The aim was to find the share of Ni replaced by Pd at which the net spin moment per atom of FeNi3 (Cu3Au type) reached 1.179 μB, within 0.004 μB. This was determined by calculations with PBEsol in the unnamed code. At no setting other than 0, 16.7, 66.7, 83.3 and 100 % was a run possible.

At 66.7 %, the starting point, the result was 1.140 μB. With the result too low and no direction yet known, the next run was placed at 83.3 %. It gave 1.115 μB. From the last two runs, a linear estimate placed the target at roughly 41 %. The nearest setting available was 16.7 %, which gave 1.170 μB. A linear estimate from the last two runs gave about 6 %, and the calculation was therefore made at 0 %, the nearest setting, yielding 1.180 μB. This met the tolerance, and the search stopped after four runs.